**Finding the pressure that gives Al2Ga3Sb5 (R3m) the wanted volume per atom**

The task was to determine the pressure that brings the volume per atom of Al2Ga3Sb5 (R3m) to 27.432 Å³ within 0.100 Å³. I used PET-OMat-S+D3(BJ) in UPET for this. The calculations can only be carried out at 0, 1.5, 3 and 6 GPa, so the answer is limited to these settings.

The first run, at 0 GPa, gave 28.948 Å³. With the result too high, I relied on the fact that pressure lowers the volume per atom. That points towards 1.5 GPa, which gave 28.171 Å³. A linear estimate from the last two runs places the target at about 2.9 GPa. I ran the nearest available setting, 3 GPa, and obtained 27.501 Å³. With this result the target is met within the tolerance, after three runs.